Which of 11 crystals of space group Pm has a minimum direct gap of 0.965 eV, within 0.080 eV? To find out, I calculated the minimum direct gap for one candidate at a time. I used PBE in VASP.

The table below lists the volume per atom of each candidate. These values come from earlier calculations.

| candidate | volume per atom (Å³) |
|---|---|
| GaAlN2 | 11.2 |
| GaIn3P4 | 25.0 |
| ZrSi2Ge3N8 | 12.7 |
| RbNaH2O2 | 17.2 |
| Mg3Zn5Se7S | 24.3 |
| MgZnGe2O4 | 16.4 |
| Zn4Te2SeS | 25.6 |
| ZrTi2Pb3O9 | 14.4 |
| Mg4TeSe2S | 27.5 |
| Cd3PbTe2Se2 | 35.3 |
| Ga2BAsN4 | 10.6 |

We use a trend to guide the search. For crystals of space group Pm, earlier results link a larger volume per atom to a smaller minimum direct gap in most cases. First, RbNaH2O2 is calculated. The result is 2.514 eV. This result is too high. So the next candidate should have a larger volume per atom. I chose Cd3PbTe2Se2, with a volume per atom of 35.3 Å³. It gives 1.015 eV. The result lies within the tolerance. This crystal is the answer, found after two runs.